Target effective electron mass for MgSnO2 (Pm): search over pressure

This search targets an effective electron mass of 0.50 mₑ, within 0.01 mₑ, for MgSnO2 (Pm), varying the pressure. All runs use PBE+D3(BJ) in VASP. Calculations are available only at the following settings: 0, 2.5, 5 and 7.5 GPa.

The search starts at 0 GPa, with a result of 0.59 mₑ.

The first run used the extreme setting at one end of the available range, and its value was already too high. Only settings on one side of it could therefore bring the value down, and the next run used 5 GPa, which gave 0.52 mₑ.

Linear estimation from the last two runs places the target near 6.4 GPa. The closest available setting, 7.5 GPa, gives 0.50 mₑ.

The deviation from the target is within the tolerance. The search therefore ends.